Question: at which pressure does the minimum direct gap of CaO (rock salt) reach 3.865 eV, within 0.007 eV? Answered by calculations with PBEsol in the unnamed plane-wave code. The calculations can be done at 0, 4, 8 and 12 GPa and at no other settings.

Run 1, at 0 GPa, gives 3.916 eV. The starting setting was the end of the available range, and its value was too high. The search can move in one direction only. Next: 8 GPa, giving 3.853 eV. Since the target falls between the results at 0 GPa and 8 GPa, the next run is at 4 GPa. It gives 3.886 eV. Search ended without a match. The results for 4 GPa and 8 GPa, which are neighbouring settings, lie on either side of 3.865 eV, both outside tolerance. 8 GPa is closest at 3.853 eV. Interpolated setting for the target: about 6.5 GPa.